The aim is to find the pressure for which Ti2N (I4_1/amd) has a lattice parameter a of 4.067 Å, to within 0.002 Å. Calculations with PBEsol, carried out in VASP 6.6.1, serve this purpose. The set of permitted settings comprises 0, 2.5, 5 and 7.5 GPa and nothing beyond these.

A first calculation is carried out at 5 GPa and returns 4.080 Å. The result so far is too high. The relation that pressure usually shortens the lattice parameters determines the side on which the search continues, and the calculation at 7.5 GPa yields 4.067 Å. With this result the target of 4.067 Å is met within the tolerance, and the search is complete.